We searched for the biaxial strain in the (0001) plane at which ScInN2 (R3m) had a density of 5.220 g/cm³, allowing a deviation of 0.010 g/cm³. All runs used PBEsol in Quantum ESPRESSO. We restricted ourselves to -1.6, -0.8, 0, +0.8 and +1.6 %, because no calculations could be carried out at any other setting.

Our first run was at 0 %. It gave 5.264 g/cm³.
At this point the value was too high. We knew that stretching a crystal usually lowers its density, so we chose +0.8 % as the next setting, on the side that this pointed to. It gave 5.214 g/cm³.
This met the target of 5.220 g/cm³ within the tolerance, so we stopped.